A search over pressure for a target lattice parameter c in ScGe3H3O6 (R3m)

Aim of this experiment: find the pressure that brings the lattice parameter c of ScGe3H3O6 (R3m) to 4.427 Å (tolerance 0.020 Å). Method: PBEsol, as implemented in VASP. The runs can only be carried out at the following settings: 0, 1.5, 3 and 6 GPa.

The first run, at 0 GPa, gives 4.777 Å. Known from physics: pressure usually shortens the lattice parameters. With the current value too high, the search moves to 1.5 GPa and obtains 4.616 Å. The last two runs, joined by a straight line, point to roughly 3.3 GPa. At 3 GPa, the nearest setting available, the result is 4.531 Å. Drawing a straight line through the last two results, we expect the target near 4.8 GPa. The closest setting we can use is 6 GPa. It gives 4.430 Å. Since this value is within the tolerance, we stop here, after four runs.